A survey of crystals of space group C2/m for a chosen formation energy

Which of 15 crystals of space group C2/m has a formation energy of -2.294 eV/atom, within 0.090 eV/atom? The formation energy is determined for one candidate at a time with VASP using r2SCAN.

The following table records the mean atomic mass, already known for every candidate.

| candidate | mean atomic mass (u) |
|---|---|
| Zn2GePb2O8 | 57.4 |
| V2Zn2O7 | 31.3 |
| MoP2 | 52.6 |
| SiGe | 50.4 |
| LaYO3 | 55.2 |
| Sr6Si2SO | 63.0 |
| TaWC2 | 97.2 |
| AlInCu2O4 | 41.6 |
| Mg4Cd3O7 | 39.0 |
| Ti2Co3PtIr2 | 106.5 |
| Pb4Te3S | 155.5 |
| Zr7HfC6N2 | 57.3 |
| PdPt3Si8 | 76.4 |
| TaNbSe5 | 95.5 |
| WGeSn | 125.1 |

The choice of candidates was guided by earlier results for crystals of space group C2/m, in which a higher mean atomic mass is mostly accompanied by a higher formation energy.

1. The search starts with Zr7HfC6N2, for which the calculation gives -1.363 eV/atom.
2. Because the last value is too high, V2Zn2O7 is chosen next for its lower mean atomic mass of 31.3 u, yielding -2.249 eV/atom.

As this result meets the target within the tolerance, this crystal is the one being looked for, and the search was complete after two runs.